## Picking one crystal from crystals of space group F-43m that contain nitrogen by its Young's modulus

Among 8 crystals of space group F-43m that contain nitrogen, one with a Young's modulus of 366 GPa, within 6 GPa, is sought. Each candidate gets its own PBEsol calculation in VASP.

Each candidate and its formation energy, computed earlier:

```
candidate  formation energy (eV/atom)
ZrSi5N8                        -1.089
TiSi4GeN8                      -1.024
Hf5SiN8                        -1.603
Hf5GeN8                        -1.493
ZrSi4GeN8                      -0.975
HfSi4GeN8                      -1.006
Si5SnN8                        -0.907
HfSi5N8                        -1.122
```

In crystals of space group F-43m that contain nitrogen, formation energy is a useful guide, since earlier results mostly pair a higher formation energy with a higher Young's modulus. Starting with Hf5SiN8: 283 GPa. To raise the result, the next crystal has a higher formation energy: HfSi5N8, at -1.122 eV/atom. Its calculation gives 369 GPa. This is the crystal sought, and the search ends.